Goal: among 9 films with (101) faces that contain oxygen, find one with an ionisation energy of 5.379 eV within 0.100 eV. The ionisation energy is computed with r2SCAN in VASP 6.6.1 for one candidate after another.

The candidates and their mean nearest-neighbour distances, taken from earlier calculations, are listed below.

\begin{tabular}{lrrr}
\hline
candidate & crystal structure & film & mean nearest-neighbour distance (Å) \\
\hline
Bi2SeO2(101) & I4/mmm & 7.4 Å & 2.3025 \\
TeO2(101) & P4\_12\_12 & 12.2 Å & 1.8848 \\
CaWO4(101) & I4\_1/a & 14.2 Å & 1.8917 \\
GeO2(101) & rutile & 9.7 Å & 1.8142 \\
ZrGeO4(101) & I4\_1/a & 4.4 Å & 1.7963 \\
Cu2SiO4(101) & I-42m & 3.9 Å & 1.6879 \\
NaReO4(101) & I4\_1/a & 9.8 Å & 1.8488 \\
SnO2(101) & rutile & 8.0 Å & 2.0298 \\
Bi2TeO2(101) & I4/mmm & 3.8 Å & 2.3088 \\
\hline
\end{tabular}

Earlier results for films with (101) faces that contain oxygen show that those with a larger mean nearest-neighbour distance mostly have a lower ionisation energy. This relation guides the choice among the candidates.

The first calculation, for Bi2TeO2(101), gives an ionisation energy of 4.701 eV. Since the result is below the target, I picked a crystal with a smaller mean nearest-neighbour distance: Bi2SeO2(101), at 2.3025 Å. It gives 4.961 eV. The value lies below the target, which points to a smaller mean nearest-neighbour distance. The next candidate is SnO2(101), with 2.0298 Å, and it yields 7.470 eV. I am closing this search without a match after three runs. To reach 5.379 eV, the results and the search rule put the required mean nearest-neighbour distance between 2.0298 Å and 2.3025 Å, and I have no untried candidate in that interval. The nearest result came from Bi2SeO2(101), with 4.961 eV.